In this exercise we search among 10 crystals with the zinc-blende structure for one whose volume per atom is 11.67 Å³ within 0.90 Å³. Each candidate is calculated in turn with r2SCAN+rVV10 in VASP.

Before any calculation, the mean atomic mass of all candidates is known. It is listed below.

| candidate | mean atomic mass (u) |
|---|---|
| CuO | 40 |
| GaN | 42 |
| GaP | 50 |
| GaSb | 96 |
| HgSe | 140 |
| CdTe | 120 |
| SnO | 67 |
| AlN | 20 |
| ZnSe | 72 |
| HgTe | 164 |

Earlier results for crystals with the zinc-blende structure show that those with a higher mean atomic mass mostly have a larger volume per atom, and we use this to guide the choice among the candidates.

The first candidate is CdTe, and its volume per atom comes out as 34.78 Å³. Since the result is too high, we choose AlN, whose mean atomic mass of 20 u is lower. The calculation gives 10.38 Å³. The straight line through the two latest results meets the target at a mean atomic mass of about 25 u. Among the remaining crystals CuO, with 40 u, is closest, and its result is 11.05 Å³. This is the crystal we were looking for, and it took three runs to find it.